# Search over biaxial strain in the (001) plane for a target density in AuPdSn8 (C222)

The search described below seeks the biaxial strain in the (001) plane at which AuPdSn8 (C222) has a density of 8.138 g/cm³, within 0.010 g/cm³, with every run done with MACE-MPA-0 in MACE. Runs are available at -1.5, -0.75, 0, +0.75 and +1.5 % and at no other settings, which means the setting in question can only be one of these.

The initial run is made at 0 % and gives 8.194 g/cm³.

It is known that stretching a crystal usually lowers its density. With the current value too high, this pointed the search toward +0.75 %, and the run there gave 8.135 g/cm³. This lies within the tolerance, so the search ends here after two runs.